This section seeks, among 11 crystals that contain nickel, one whose linear thermal expansion coefficient at 300 K is 9.3 ×10⁻⁶/K within 0.2 ×10⁻⁶/K. Each candidate is calculated in turn with PET-OMAD-S in UPET.

From earlier calculations, the Debye temperature is available for every candidate. These values appear in the table that follows.

| candidate | structure | elastic Debye temperature (K) |
|---|---|---|
| NiSiGe | half-Heusler | 347 |
| Hf4Ni4GeSn3 | P-43m | 328 |
| Co3NiSi4 | R3 | 607 |
| NiS | NiAs type | 264 |
| NiRu | P4/mmm | 491 |
| Ni4Si5Ge3 | P-43m | 361 |
| NiB | Cmcm | 653 |
| NiRu3 | P-6m2 | 495 |
| Ni3Ge | Cu3Au type | 471 |
| TiNiSb | half-Heusler | 319 |
| NiS | R3m | 467 |

The choice of the next candidate draws on earlier results for crystals that contain nickel: there, a higher Debye temperature mostly accompanies a smaller linear thermal expansion coefficient at 300 K.

For NiS (NiAs type), the first candidate, the linear thermal expansion coefficient at 300 K comes out as 20.8 ×10⁻⁶/K.

The result is too high, so the next candidate should have a higher Debye temperature: Co3NiSi4, at 607 K, which gives 9.4 ×10⁻⁶/K.

Since the result is close enough to the target of 9.3 ×10⁻⁶/K, this is the crystal sought, found after two runs.